We want the biaxial strain in the (0001) plane at which AlBSbAs (R3m) has a mean nearest-neighbour distance of 2.330 Å, give or take 0.001 Å. To find it we run PBE+D3(BJ) calculations with CP2K. What we have to work with is a fixed set of settings, namely -0.75, 0, +0.75 and +1.5 %.

The first run is at 0 %, and it comes out at 2.326 Å.

The value so far is too low, and since stretching a crystal usually moves its atoms apart, the next setting to try is +0.75 %, which gives 2.330 Å. So we have hit the target of 2.330 Å within the tolerance, and it took two runs in total.